The target was a density of 5.141 g/cm³ for ZnSe (zinc blende), within 0.006 g/cm³, reached by varying the biaxial strain in the (001) plane. The calculations used Stillinger-Weber in LAMMPS. Runs were possible only at 0, +0.8, +1.6 and +2.4 %.

The first run, at +1.6 %, gave 5.182 g/cm³.

The last value came out too high. As stretching a crystal usually lowers its density, the appropriate side was clear, and +2.4 % produced 5.144 g/cm³. This was within the tolerance, and the search for 5.141 g/cm³ ended after two runs.